At which biaxial strain in the (100) plane does the mean nearest-neighbour distance of InAlN2 (Cm) come to 1.955 Å, within 0.002 Å? Calculations with PBEsol, performed in GPAW, are used to answer this. Calculations are available only at the following settings: -1.2, 0, +1.2 and +2.4 %.

A first calculation at -1.2 % yields 1.951 Å.

At this stage the result is too low. It is known that stretching a crystal usually moves its atoms apart. The search therefore moves to 0 %, where the value is 1.961 Å.

The target of 1.955 Å lies between the results for the neighbouring settings -1.2 % and 0 %, but neither result is within the tolerance. The closest is -1.2 %, with 1.951 Å. A straight line between the two results reaches the target at about -0.7 %.